Among 15 crystals that contain niobium, the one with a density of states near the Fermi level of 0.824 states/eV per atom, within 0.040 states/eV per atom, is sought. Candidates are calculated one after another with PBEsol, using VASP.

The table below lists the mean nearest-neighbour distance of each candidate as obtained in earlier calculations.

| candidate | mean nearest-neighbour distance (Å) |
|---|---|
| NbCrMo2C2 (P3m1) | 2.0669 |
| NbGeSnC (Pmm2) | 2.2371 |
| HfNbGe2 (P4/mmm) | 2.6383 |
| TaNbMo2 (Imm2) | 2.7354 |
| TaNb2C3 (Amm2) | 2.2528 |
| HfNbN2 (P4/mmm) | 2.2166 |
| Nb6AlSb (Pm-3) | 2.6328 |
| TiTa2Nb2N5 (R-3m) | 2.1651 |
| TiNbSe4 (R-3m) | 2.5823 |
| NbCo4Mo (F-43m) | 2.4576 |
| Nb2MoSi6 (C222) | 2.5478 |
| KLaZrNbO6 (F-43m) | 2.1756 |
| SrHfNbPbO6 (F-43m) | 2.1844 |
| TaNbN (P31m) | 2.1404 |
| Ta2NbVC3 (R3m) | 2.1414 |

For crystals that contain niobium, a larger mean nearest-neighbour distance has in earlier results usually been accompanied by a higher density of states near the Fermi level. The next candidate was selected accordingly. The search begins with Nb6AlSb, which gives 1.348 states/eV per atom. Since the result is too high, TaNb2C3 is chosen next for its smaller mean nearest-neighbour distance of 2.2528 Å. Its calculated value is 0.798 states/eV per atom. This crystal is therefore the one sought.